At which pressure does the volume per atom of GaBPN (P3m1) come to 11.23 Å³, within 0.05 Å³? WC calculations in SIESTA 5.4.2 were used to find out. Runs were restricted to 0, 5, 10 and 15 GPa.

The starting point was 0 GPa. The result was 11.90 Å³. It was known that pressure lowers the volume per atom. As the current value was too high, the search moved to 10 GPa, which gave 11.26 Å³. This was within the tolerance, and the search ended after two runs.